# Selection of a crystal from sheets that contain bromine by its ionisation energy

The question is which of 12 sheets that contain bromine has an ionisation energy of 6.91 eV, within 0.06 eV. The ionisation energy is calculated with PBEsol in the unnamed plane-wave code, one candidate at a time. Input data: the band gap of each candidate, from earlier calculations.

```
candidate	band gap (eV)
CrBr3	1.55
BiSbBr2O2	1.79
PbBr2	2.66
AlBr3	4.07
IrBr3	1.80
MgZnBr4	3.55
CaHBr	4.06
PdPtBrCl3	1.27
BiBrO	2.39
CrIBr2	1.37
Cd2PbBr6	3.31
Cr2BrClO2	0.56
```

Guide for the search: earlier results for sheets that contain bromine. In these, the ionisation energy is mostly higher where the band gap is larger.

The search starts with PdPtBrCl3. The calculated ionisation energy is 6.13 eV. Since the value is too low, PbBr2 follows. Its band gap of 2.66 eV is larger. The calculation gives 6.92 eV. This crystal matches the target of 6.91 eV. The search is complete after two runs.